# A target effective hole mass among crystals that contain sulfur

Among 11 crystals that contain sulfur, which one has an effective hole mass of 2.370 mₑ, within 0.060 mₑ? We calculate the effective hole mass one candidate at a time with TPSS in VASP. Here is the band gap for each candidate, taken from earlier calculations:

| candidate | band gap (eV) |
|---|---|
| InPS4 (I-4) | 2.5 |
| SrSO3 (P2_1/m) | 4.6 |
| Pb2SeS (P3m1) | 1.3 |
| SnSO3 (P2_1/m) | 2.9 |
| Li3NbTe2S2 (Cmm2) | 1.9 |
| Hf2SN2 (P-3m1) | 0.9 |
| Al2TeS2 (I4_1md) | 2.8 |
| ScPS4 (I-4) | 1.6 |
| MgPb2Se2S (P3m1) | 0.4 |
| FeS2 (Pnnm) | 1.0 |
| HfS2 (Pca2_1) | 1.2 |

For crystals that contain sulfur, earlier results show that the band gap and the effective hole mass mostly rise together, with a larger band gap going along with a larger effective hole mass, and that guides the search. The first candidate is MgPb2Se2S, with an effective hole mass of 0.227 mₑ. We're below the target, so we pick SrSO3, whose band gap of 4.6 eV is larger. That gives 2.352 mₑ. With that result, close to 2.370 mₑ, this crystal is the one the search was looking for.